**Thickness of a hydrogen-capped film with (110) faces as a route to a target electron affinity in Si (diamond)**

Calculations with PBE in Quantum ESPRESSO are used to find at which thickness of a hydrogen-capped film with (110) faces the electron affinity of Si (diamond) comes to 2.979 eV, within 0.030 eV. Prior to the calculations, PBEsol was used to relax the crystal structures. Runs could be performed at 3.8, 5.8, 7.7 and 9.6 Å and at no other settings.

The search begins at 5.8 Å, which gives 3.379 eV. This is too high, and one run does not show which way to go, so a second run is made at 3.8 Å. It gives 2.973 eV. Since this is within the tolerance of the target value, the search was complete after two runs.